Target: a lattice parameter c of 8.13 Å for In4N3Cl3 (Cm), within 0.02 Å. Calculations with PBEsol in VASP 6.6.1 search over share of Cl replaced by Br. Runs can be made at 0, 33.3, 66.7 and 100 % and at no other settings.

At 100 %, the result is 8.26 Å. The first run used the extreme setting and gave a value that is too high, so only settings on one side remain. The next is 66.7 %, which gives 8.12 Å. That is close enough to 8.13 Å, within tolerance, so no further run is made. Interpolating between runs puts exactly 8.13 Å at about 69.1 %.